The question here is which biaxial strain in the (0001) plane brings the electronic permittivity of GaN (wurtzite) to 5.926, within 0.010. We answer it with PBEsol calculations in VASP. The choice is limited to the settings that can actually be calculated, namely 0, +1, +2 and +3 %.

The first run, at +2 %, gives 6.022.

That lies above the target. To see which way to go, a second run is made at +1 %, and it gives 5.923.

That is within the tolerance, so the search ends here after two runs.